For Ba3SnO (Pm-3m), we want to find the strain along [001] under uniaxial stress at which the volume per atom comes to 31.827 Å³, within 0.050 Å³. We answer this with calculations using PBEsol in Quantum ESPRESSO. The settings available to us are limited to -3, -1.5, 0, +1.5 and +3 %, so the search has to stay within these values.

Our first calculation is at 0 %, and the result is 31.585 Å³. The value so far is too low. We know that stretching a crystal usually gives it more volume, so the next setting should lie on the side this points to. We try +1.5 %, which gives 31.858 Å³. This is within the tolerance, so we stop. In total the search needed two runs.